Using VASP 6.6.1 with r2SCAN, we search for the biaxial strain in the (0001) plane at which TaWMoN3 (R3) has a density of 13.122 g/cm³, to within 0.040 g/cm³. Runs can be done at 0, +1.5, +3 and +4.5 %, but not at any setting in between or beyond.

The search begins at 0 %, with a result of 13.381 g/cm³. The current result is too high. Given that stretching a crystal usually lowers its density, the setting +3 % is the sensible next step, and it yields 12.835 g/cm³. From a straight line through the two latest results, the target should be reached at about +1.4 %. Running at +1.5 %, the nearest option, gives 13.105 g/cm³. This lies within the tolerance, and we stop here after three runs.